The thickness of a film with (11-20) faces at which the mean nearest-neighbour distance of NiPd (R-3m) reaches 2.4847 Å, within 0.0020 Å, was sought by calculations at the PBEsol level with VASP 6.6.1. Runs are available at 5.3, 6.6, 8 and 9.3 Å only.

The starting point was 9.3 Å, for which 2.4995 Å was found.

A value above the target was obtained in the first run, which used a setting at one end of the range. The search is therefore continued on the one remaining side, with 6.6 Å. The result is 2.4789 Å.

Since the target is bracketed by the runs at 6.6 Å and 9.3 Å, 8 Å was chosen as an intermediate setting. It yielded 2.4855 Å.

The tolerance is met, and the search is concluded with three runs in total.

The runs are summarized below in chronological order.

| thickness (Å) | mean nearest-neighbour distance (Å) |
|---|---|
| 9.3 | 2.4995 |
| 6.6 | 2.4789 |
| 8 | 2.4855 |